At what biaxial strain in its plane does the maximum zone-centre phonon frequency without LO shift of Ga2TeSe (single layer) reach 283.9 cm⁻¹, within 0.6 cm⁻¹? We answer this with PBEsol calculations in VASP 6.6.1. Runs are limited to 0, +1, +2 and +3 %, and no intermediate settings are available.

A first calculation is made at 0 % and gives 291.9 cm⁻¹. At the extreme setting used first, the value was too high. Settings on one side are therefore the only ones left, and +1 % was tried next. It gave 288.1 cm⁻¹. From the last two runs, a linear estimate puts the target at roughly +2.1 %. The run at +2 %, the nearest available setting, gives 283.8 cm⁻¹. This agrees with the target of 283.9 cm⁻¹ within the tolerance, and the search ends after three runs.